This search runs through 11 crystals that contain iridium one at a time, calculating the density with PBEsol in VASP, until one gives 11.226 g/cm³ within 0.400 g/cm³.

The following table gives the mean atomic mass of each candidate, known before the search.

```
candidate,structure,mean atomic mass (u)
BaIn2AgIr,I4mm,133
Ir3Mo,P-6m2,168
SrIr2,cubic Laves,157
HfTiIr6,Fm-3m,172
CuIr,WC type,128
Ir3Se8,R-3,110
Ir7Sb,Fm-3m,183
AgIr3,Cmmm,171
Sr2IrSnO6,P4/mmm,58
MgIr2Si,Heusler,109
TiNbIr6,P-6m2,162
```

Previous results on crystals that contain iridium indicate that the density is mostly higher when the mean atomic mass is higher. This trend directs the search.

For Ir3Mo, the first candidate, the density is 19.495 g/cm³. The result exceeds the target. Next comes MgIr2Si, whose mean atomic mass is lower at 109 u. Result: 13.610 g/cm³. Above target, so the next candidate is Sr2IrSnO6, with a lower mean atomic mass of 58 u. It gives 7.513 g/cm³. After three runs, the search stops without a result. The target was 11.226 g/cm³. The results and the search rule place the mean atomic mass of the wanted crystal between 58 u and 109 u, and none of the remaining candidates has a mean atomic mass in this interval. The nearest value came from MgIr2Si, at 13.610 g/cm³.